# Which biaxial strain in the (0001) plane gives PtSe2 (CdI2 type) the wanted maximum zone-centre phonon frequency without LO shift

For PtSe2 (CdI2 type), the biaxial strain in the (0001) plane that gives a maximum zone-centre phonon frequency without LO shift of 213.54 cm⁻¹, within 0.40 cm⁻¹, is sought here with PBE+D3(BJ) in the unnamed plane-wave code. Calculations can be carried out only at the following settings: 0, +1, +2 and +3 %.

Starting at +3 %, the result is 207.52 cm⁻¹. Because the opening run used the extreme setting and fell short of the target, the remaining options all lie on one side of it. Next in line is +2 %, with a result of 210.86 cm⁻¹. Drawing a straight line through the last two results points to about +1.2 %. At +1 %, the nearest setting available, the result is 213.79 cm⁻¹. That result lies within the tolerance, so the search stops here after three runs.